Which of the crystals that contain arsenic reaches a given band gap

The runs below search 10 crystals that contain arsenic for one whose band gap is 4.7 eV, allowing 0.1 eV either way. Each run covers one candidate and uses PBEsol in GPAW 26.7.0. The calculations use structures that had first been relaxed with PBE. For every candidate, the mean atomic mass is already known. It is given in the following table.

```
candidate      structure  mean atomic mass (u)
K4Na4Si3GeAs8         C2                    50
In4AsN3             Amm2                    72
In2AsPO8              C2                    39
Ba2NbAsO6         P4/mmm                    54
Ga2SbAs            P-4m2                    84
Al2BAs2P            Imm2                    41
NaLiAs2F12          R-3m                    25
K2Na2SiGeAs4          C2                    52
Ag4SbAs             P4mm                   105
NaFeNiAs2          I-4m2                    57
```

Within crystals that contain arsenic, previous results show an opposite trend between the two properties: as the mean atomic mass increases, the band gap mostly decreases. The next candidate is chosen with this in mind. In4AsN3 is calculated first, with a result of 0.0 eV. The last result is too low, so a crystal with a lower mean atomic mass is next: In2AsPO8, whose mean atomic mass is 39 u. It gives 2.1 eV. To bring the result up, the search picks a crystal with a lower mean atomic mass: NaLiAs2F12 (25 u). It gives 4.6 eV. The search stops here, since this crystal is the one that was looked for.